**Finding a crystal with a chosen volume per atom among crystals that contain sulfur**

The task is to find a crystal among 13 crystals that contain sulfur whose volume per atom is 22.1 Å³. A deviation of 0.6 Å³ is allowed. We calculate one candidate after another with r2SCAN in VASP.

Each candidate comes with a known mean atomic mass. Here are the values.

| candidate | mean atomic mass (u) |
|---|---|
| WS2 (P4_2/nmc) | 82.7 |
| CdS (wurtzite) | 72.2 |
| WS2 (P6_3/mmc) | 82.7 |
| NaTlS2 (P-4m2) | 72.9 |
| PbS (R3m) | 119.6 |
| PbS (zinc blende) | 119.6 |
| MnS (I-4m2) | 43.5 |
| GeS (Pnma) | 52.3 |
| PbS (wurtzite) | 119.6 |
| Ti3S2 (R32) | 41.5 |
| MgS (Imm2) | 28.2 |
| MgS (NiAs type) | 28.2 |
| MoS2 (R3m) | 53.4 |

Earlier results for crystals that contain sulfur show a trend. Those with a higher mean atomic mass mostly have a larger volume per atom. We use this to choose the next candidate. PbS (zinc blende) is calculated first. Its volume per atom is 36.0 Å³. The result is above the target. The next candidate should have a lower mean atomic mass. We take MnS, whose mean atomic mass is 43.5 u. It gives 21.3 Å³. By a straight line through the last two results, we need a mean atomic mass of about 47.6 u. GeS has 52.3 u, the nearest value left. Its result is 22.1 Å³. This crystal meets the tolerance. The search ends after three runs.